Setting the shortest interatomic distance of Ca (diamond) by adjustment of the pressure

For Ca (diamond), the aim is a shortest interatomic distance of 2.89 Å, within 0.04 Å, and the quantity to be varied is the pressure. The calculations were carried out at the PBE level in the unnamed code. Calculations are, however, available only at 0, 0.3, 1.5, 3 and 5 GPa, so the answer must be drawn from these settings alone.

Starting at 0 GPa, one obtains 3.73 Å. It is known that pressure usually brings the atoms closer together. As the result obtained so far is too high, the search moves accordingly to 1.5 GPa, where the value is 3.40 Å. On a linear estimate, the target should be met at approximately 3.82 GPa. The closest setting on offer is 3 GPa, and there the result is 3.15 Å. A linear estimate from the last two points places the target near 4.56 GPa, so the next run is at 5 GPa, the closest setting available. It gives 2.91 Å. The result lies within the tolerance, so no further runs are needed.